### A search of crystals of space group P-6m2 by density

Which of 14 crystals of space group P-6m2 has a density of 10.704 g/cm³, within 0.300 g/cm³? To find out, I calculated the density for one candidate at a time. I used PBE in VASP.

The table below shows the known mean atomic mass of each candidate.

| candidate | mean atomic mass (u) |
|---|---|
| VAu2CS | 97.79 |
| In3Pd8Sn | 109.54 |
| LiCe2ZnIn2 | 97.03 |
| Sc3Mn3Sn2 | 67.14 |
| Y2MnCrO6 | 38.07 |
| Sr2Cd5Ag5 | 106.39 |
| Li6TeC | 22.66 |
| LaDyRu6BC3 | 79.56 |
| NiCuPt2 | 128.10 |
| Mn3GaFe3Bi | 76.38 |
| InCo2Sb | 88.61 |
| MgAl2SiO6 | 20.23 |
| Ta2NbVC4 | 69.22 |
| TaNbGaCo3 | 86.73 |

Earlier results for crystals of space group P-6m2 show a trend. Those with a higher mean atomic mass mostly have a higher density. We use this to guide the choice.

The first crystal to be calculated is LaDyRu6BC3. It gives 10.183 g/cm³.

This result is too low. So the next candidate should have a higher mean atomic mass. I chose TaNbGaCo3, with a mean atomic mass of 86.73 u. It gives 10.872 g/cm³.

The result lies within the tolerance. This crystal is the answer, found after two runs.